To find the strain along [100] under uniaxial stress at which the volume per atom of Sr2ZrRuO6 (I4/m) comes to 12.94 Å³ (within 0.01 Å³), I ran PBEsol calculations in Quantum ESPRESSO 7.5. Settings other than 0, +1.2, +2.4 and +3.6 % could not be run, so only those values are covered.

Starting at +1.2 %, the result is 12.85 Å³. Here the physics helps: stretching a crystal usually gives it more volume. With the current value too low, the search moves to +3.6 %, giving 12.98 Å³. The last two results, joined by a straight line, hit the target at roughly +2.9 %. So next is +2.4 %, giving 12.92 Å³. In the end no available setting works. The target, 12.94 Å³, lies between the results of the neighbouring settings +2.4 % and +3.6 %, and both fall outside the tolerance. +2.4 % is closest, at 12.92 Å³, and a straight-line estimate between the two puts the target near +2.8 %.